The 11 crystals that contain aluminium considered here are calculated one at a time with PBEsol in Quantum ESPRESSO 7.5, until one gives a formation energy of -3.41 eV/atom within 0.10 eV/atom. Values of the volume per atom from earlier calculations are given for each candidate in the table below.

| candidate | volume per atom (Å³) |
|---|---|
| Al7AsP6 (R3m) | 20.769 |
| Al7GaN8 (Pmm2) | 10.608 |
| AlCu3 (Fm-3m) | 11.938 |
| Y2Al3N5 (R-3m) | 10.699 |
| MnAlSbS (R3m) | 24.710 |
| Al2TeC (R3m) | 18.952 |
| LaYAl2O6 (R32) | 10.480 |
| Al2NiCuPt (P3m1) | 14.252 |
| YAlGaBiO6 (R3) | 10.994 |
| YSc2AlO6 (P-6m2) | 12.113 |
| Al3In2AsP4 (R3m) | 22.819 |

The choice is guided by earlier results for crystals that contain aluminium, in which a larger volume per atom is mostly accompanied by a higher formation energy.

1. For YSc2AlO6, the first candidate, the formation energy comes out at -3.29 eV/atom.
2. The result exceeds the target. The next candidate is therefore AlCu3, whose volume per atom is smaller at 11.938 Å³, and it yields -0.18 eV/atom.
3. The result for AlCu3 moved away from the target, against the rule of thumb, so the volume per atom evidently does not decide the matter alone. With the result above the target, LaYAl2O6 follows, having a volume per atom of 10.480 Å³, which is smaller. Its result is -3.40 eV/atom.

The result falls within the tolerance of the target, so this is the crystal being sought.